**A search among crystals that contain germanium for a given formation energy**

Calculations with optB86b-vdW in VASP are made one candidate at a time to find which of 8 crystals that contain germanium has a formation energy of -0.4300 eV/atom, within 0.0400 eV/atom. For each candidate, the volume per atom from previous calculations is given in the table below.

```
candidate,volume per atom (Å³)
MgSi2GeN4 (I-4),11.5
Si2Ge2SnC (P3m1),18.3
Pd2SiGe (P2_1/m),15.7
Pt2SiGe (P2_1/m),16.0
GeSn2C (P3m1),21.7
Ge7Sn3C2 (Cm),22.0
Ni2SiGe (P2_1/m),12.9
Ge2As2O (Cmc2_1),21.0
```

Among crystals that contain germanium, those with a larger volume per atom have mostly had a higher formation energy in earlier results, and the search uses this as a guide.

Candidate 1 is MgSi2GeN4, and the result is -0.7952 eV/atom.

With the result too low, the search turns to a larger volume per atom. Ni2SiGe, with 12.9 Å³, gives -0.4105 eV/atom.

The result agrees with the target of -0.4300 eV/atom within the tolerance. The search ends with this crystal.